This search goes through 11 crystals of space group P1 looking for a Young's modulus of 35.08 GPa, within 6.00 GPa. We run PET-OMat-S in UPET on one candidate at a time. We already have the mean nearest-neighbour distance for all candidates from earlier work, as follows.

\begin{tabular}{lr}
\hline
candidate & mean nearest-neighbour distance (Å) \\
\hline
Cd4TeSe2S & 2.6519 \\
Al4Co2CuPt & 2.4306 \\
Co2Ni2SiGe3 & 2.3267 \\
Li2AlGaTe2Se2 & 2.5320 \\
AuPtGe7Sn & 2.6564 \\
Al7SbAs3P3 & 2.4298 \\
Na6B2Se5S & 2.3622 \\
Mg7Zn2CdSe4S6 & 2.4618 \\
Zn4TeSe2S & 2.4495 \\
Mg4ZrSi2SnN8 & 1.8803 \\
SiPb11 & 3.2744 \\
\hline
\end{tabular}

In earlier results for crystals of space group P1, those with a larger mean nearest-neighbour distance have tended to show a lower Young's modulus, and we use that to choose the next candidate. We began with Mg7Zn2CdSe4S6, whose Young's modulus comes out at 52.44 GPa. That is too high, so we moved to a crystal with a larger mean nearest-neighbour distance: Li2AlGaTe2Se2, at 2.5320 Å. It gives 39.27 GPa. This is the one we were looking for, found after two runs.